The aim was to find the biaxial strain in the (001) plane at which the Fermi velocity of ZrNi (Cmcm) reached 3.41 ×10⁵ m/s, within 0.01 ×10⁵ m/s. Calculations with r2SCAN in VASP were used. Runs were possible only at -2.4, -1.6, -0.8 and 0 %.

At 0 %, the first run gave 3.51 ×10⁵ m/s.

An initial value above the target, obtained at the limit of the range, left settings on only one side to try. Next was −1.6 %: 3.41 ×10⁵ m/s. The tolerance was met at this point, and the search for 3.41 ×10⁵ m/s was complete.